## Finding the biaxial strain in the (001) plane that gives GeSnO4 (P2_1/c) a chosen density

Calculations with PBE in VASP are used to find out at which biaxial strain in the (001) plane the density of GeSnO4 (P2_1/c) equals 6.10 g/cm³, within 0.01 g/cm³. Only the following settings are available for runs: 0, +1, +2 and +3 %.

The first run, at 0 %, gives 6.35 g/cm³.
At this stage the value is too high. Physics helps with the next step: stretching a crystal usually lowers its density. We therefore choose +1 %, which gives 6.27 g/cm³.
If the value changes linearly, the target lies at about +3.1 %. So we take +3 %, the nearest setting, and find 6.10 g/cm³.
That is within the tolerance, and the search is complete.